We searched 10 crystals that contain vanadium for a Young's modulus of 79 GPa within 10 GPa, running MACE-MPA-0 in MACE on one candidate at a time.

The formation energy of each candidate was known from earlier calculations:

```
candidate	structure	formation energy (eV/atom)
TiVCN	P3m1	-0.988
LuVHg	I4mm	0.131
ZrHfVN3	P-3m1	-1.497
V2MnSi	Heusler	-0.276
TaVWSi6	I4mm	-0.402
Hf2VRh	P4/mmm	-0.442
VMnCoS4	Imma	-0.556
VCrPt4	C2/m	-0.378
Hf2VCo	P4/mmm	-0.136
NbV5C3N3	P3m1	-0.746
```

Earlier results for crystals that contain vanadium showed that those with a higher formation energy mostly had a lower Young's modulus, and this guided the choice. For the first candidate, NbV5C3N3, the Young's modulus came out as 280 GPa. The result was above the target, so Hf2VCo came next, at a higher formation energy of -0.136 eV/atom. It gave 147 GPa. Since the result was too high, we chose LuVHg, with a higher formation energy of 0.131 eV/atom. It gave 74 GPa. This was the crystal the search had been looking for, found after three runs.